We sought, among 11 crystals of space group Cmc2_1, a crystal with a band gap of 2.0 eV, within 0.1 eV. The band gap was calculated for one candidate at a time with HSE06 in VASP. The atomic positions and cell parameters used were those obtained from a previous r2SCAN relaxation.

The table below lists the candidates together with their mean atomic mass, which is known in advance.

```
candidate  mean atomic mass (u)
Cd2HgTe3                    135
Al2GaN3                      28
BaNiF4                       45
Ga3As2N                      62
ScIn2N3                      53
Ba2YInSe5                    97
Zn2PN3                       34
MgZrTiO5                     30
VZn2N3                       37
Cd3Se2S                      88
Al2InN3                      35
```

Previous results for crystals of space group Cmc2_1 show a general tendency for the band gap to be smaller when the mean atomic mass is higher, and candidates were chosen with this in mind.

The calculation for MgZrTiO5, the first candidate, gives 5.0 eV. Since the result is too high, a candidate with a higher mean atomic mass was selected, namely Ba2YInSe5 (97 u), which gives 2.1 eV. This crystal is therefore the one sought, and the search ends here.